Calculations with the unnamed code at the PBEsol level are used to find the biaxial strain in the (0001) plane at which SiO2 (P3_121) has a minimum optical phonon frequency of 105.8 cm⁻¹ ± 1.0 cm⁻¹. No runs are provided outside the set 0, +1.2, +2.4 and +3.6 %.

The first run, at 0 %, gives 119.8 cm⁻¹. +1.2 % is run second. The first run used an extreme setting and gave too high a value, which leaves only settings on one side. The value for +1.2 % is 113.3 cm⁻¹. A linear estimate based on the last two runs gives +2.6 %. The closest available setting is +2.4 %. It yields 105.9 cm⁻¹. That lies within the tolerance, so no further runs are made.